At which biaxial strain in its plane does the film height of HfSe2 (single layer) come to 3.12 Å? The tolerance is 0.01 Å. Runs are done with MACE-MPA-0 in MACE 0.3.16. The choice is limited to 0, +1, +2 and +4 %. Runs at other settings are not possible.

The first run is at +1 %. It gives 3.09 Å. The value lies below the target. A second run at 0 % should show the direction. It gives 3.12 Å. This lies within the tolerance. The search ends.